Sought here is the strain along [110] under uniaxial stress that gives Si (diamond) a transverse strain of -0.498 % within 0.050 %. The values come from PBEsol in VASP. At settings other than -2.4, -1.2, +1.2 and +2.4 %, no runs can be done.

Starting at -1.2 % yields 0.262 %. The value so far is too high. Since a crystal that is stretched in one direction usually shrinks across it, the next run moves to +1.2 %, which gives -0.265 %.

Drawing a straight line through the last two points puts the target near +2.3 %, so +2.4 % comes next and gives -0.532 %. The target of -0.498 % is met within the tolerance, and the search is complete after three runs.

Below, the runs appear in the sequence in which they were carried out.

| strain (%) | transverse strain (%) |
|---|---|
| -1.2 | 0.262 |
| 1.2 | -0.265 |
| 2.4 | -0.532 |